This section determines, by r2SCAN calculations in the unnamed plane-wave code, the strain along [010] under uniaxial stress for which the uniaxial stress of Li4Nb3Mn3Te2O16 (Cm) is -1.2 GPa, within 0.3 GPa. The setting can take only the values -2.4, -1.2, +1.2 and +2.4 %, and no others are available for calculation.

The search begins at -2.4 %, where the result is -3.1 GPa.

At this stage the result was too low. It is known that more stretching needs more tensile stress. Accordingly, the search moved to -1.2 %, where the calculated value was -1.1 GPa.

As this is within the tolerance of the target value, no further runs were made. The search required two runs.

Interpolation between the runs places exactly -1.2 GPa at about -1.26 %.